Among 12 crystals of space group Cmc2_1, which one has a band gap of 1.87 eV (within 0.10 eV)? We compute candidates singly with PBE in VASP.

The table below lists the mean nearest-neighbour distance for each candidate, taken from earlier calculations.

| candidate | mean nearest-neighbour distance (Å) |
|---|---|
| Zn3TeO2 | 2.140 |
| Zn2CdS3 | 2.394 |
| TaGaO4 | 1.906 |
| Li4TiS3O | 2.095 |
| Cu2SiO3 | 1.723 |
| GeSn3C2 | 2.292 |
| LaTaSe4 | 2.610 |
| SiAs2O5 | 1.739 |
| NbInO4 | 1.951 |
| Co3Rh | 2.515 |
| Ni3PtSi4 | 2.323 |
| Si2N2O | 1.677 |

Earlier results for crystals of space group Cmc2_1 show that those with a larger mean nearest-neighbour distance mostly have a smaller band gap. We use this to guide the choice.

A first calculation for TaGaO4 yields 2.40 eV. Too high, so we turn to a larger mean nearest-neighbour distance and pick NbInO4 (1.951 Å). The result is 2.44 eV. The result for NbInO4 moves away from the target, against the rule of thumb, so the mean nearest-neighbour distance is not all that counts. The search continues. Since the value is too high, we choose Li4TiS3O, with a larger mean nearest-neighbour distance of 2.095 Å, and obtain 1.81 eV. This meets the target 1.87 eV, so this crystal is the one we look for. The search ends after three runs.